### Density of BiSbAs2O10 (P-1) as a function of biaxial strain in the (100) plane

The density of BiSbAs2O10 (P-1) was to be brought to 5.208 g/cm³, within 0.020 g/cm³, by choice of the biaxial strain in the (100) plane. The runs used PBE in VASP. No runs were possible between or beyond the listed settings, which were -2, -1, 0, +1 and +2 %.

The search began at 0 %, which gave 5.120 g/cm³. So far the value had been too low. It is known that stretching a crystal usually lowers its density. On that basis −1 % was chosen next, and it gave 5.197 g/cm³. At −1 %, with 5.197 g/cm³, the target was met after two runs.